### Screening of crystals that contain magnesium for a target effective electron mass

The task is to find, among 11 crystals that contain magnesium, one whose effective electron mass equals 0.126 mₑ within 0.010 mₑ. Each candidate is calculated in turn with GPAW 26.7.0 at the PBEsol level. The table below lists the candidates together with their band gap, as obtained in earlier calculations.

| candidate | band gap (eV) |
|---|---|
| CaMgSi2O6 (R-3) | 5.2 |
| MgZn2CdSe3S (Cm) | 1.3 |
| Mg6SbAs2P (Fmm2) | 0.9 |
| BaMgZrHfO6 (Pmmm) | 2.0 |
| Mg3ZnSi2O8 (Pmc2_1) | 4.2 |
| MgPbTeSe (P3m1) | 0.9 |
| MgZnCd2Se4 (Pm) | 1.1 |
| MgZnGeSnO6 (R3) | 2.3 |
| MgSiAs2 (Pna2_1) | 1.3 |
| MgZnSe2 (I-42d) | 1.9 |
| CaMg2Bi2 (P-3m1) | 0.6 |

Earlier results for crystals that contain magnesium show that a larger band gap mostly goes with a larger effective electron mass. This is used to guide the choice of candidates. The first crystal calculated is Mg3ZnSi2O8, with an effective electron mass of 0.390 mₑ. Too high a value calls for a smaller band gap, and MgZnSe2, with 1.9 eV, is calculated next, yielding 0.143 mₑ. As the value lies above the target, MgZn2CdSe3S is selected, having a smaller band gap of 1.3 eV. It gives 0.121 mₑ. This crystal is accordingly taken as the one that was looked for, and no further crystals are examined.